An electron affinity of 4.11 eV, within 0.04 eV, is sought among 11 films that contain aluminium. For this purpose, the candidates are calculated individually with GPAW 26.7.0 at the LDA level. The crystal structures were relaxed beforehand with r2SCAN.

For each candidate, the band gap has been obtained in earlier calculations. These values are collected in the table below.

| candidate | crystal structure | film | band gap (eV) |
|---|---|---|---|
| AlSb(11-20) | wurtzite | 13.0 Å | 1.05 |
| AlAs(001) | Pa-3 | 3.5 Å | 1.84 |
| AlN(001) | rock salt | 10.1 Å | 3.46 |
| Al2SiGeO7(010) | Cm | 7.8 Å | 2.75 |
| AlGa4As5(11-20) | R3m | 4.0 Å | 1.68 |
| AlGa2InP4(010) | Cm | 9.8 Å | 1.49 |
| AlGa2P3(100) | C2 | 11.6 Å | 1.13 |
| Al2Se3(010) | Cc | 6.7 Å | 2.03 |
| AlGa2SbAs2(11-20) | P3m1 | 6.2 Å | 0.23 |
| Al3As2P(110) | – | 12 Å, P at the surface | 1.01 |
| AlGa2AsP2(11-20) | P3m1 | 7.9 Å | 1.15 |

In earlier results for films that contain aluminium, the band gap and the electron affinity mostly change in opposite directions. This relation, limited to films that contain aluminium, served as a guide in the search. The first candidate is AlGa4As5(11-20), for which an electron affinity of 3.73 eV is obtained. As the value falls short of the target, a candidate with a smaller band gap is chosen, namely AlGa2AsP2(11-20) (1.15 eV), which yields 4.40 eV. The straight line through the latest two results reaches the target near a band gap of 1.38 eV. AlGa2InP4(010), whose band gap of 1.49 eV is the closest of the remaining candidates, is calculated next and gives 4.14 eV. This is within the tolerance of the target, 4.11 eV, and this crystal is therefore identified as the one sought. The search ended after three runs.